Effect of strain along [001] under uniaxial stress on the volume per atom of Si3Ge3Sn2 (Cm)

The strain along [001] under uniaxial stress is varied until the calculated volume per atom of Si3Ge3Sn2 (Cm) comes within 0.010 Å³ of 24.884 Å³. All runs use GFN1-xTB in tblite. No settings other than -0.8, 0, +0.8 and +1.6 % are accessible to calculation.

The first run, at 0 %, gives 24.961 Å³.

At this stage the result was too high. It is known that stretching a crystal usually gives it more volume. Accordingly, the search moved to −0.8 %, where the calculated value was 24.880 Å³. As this is within the tolerance of the target value, no further runs were made. The search required two runs.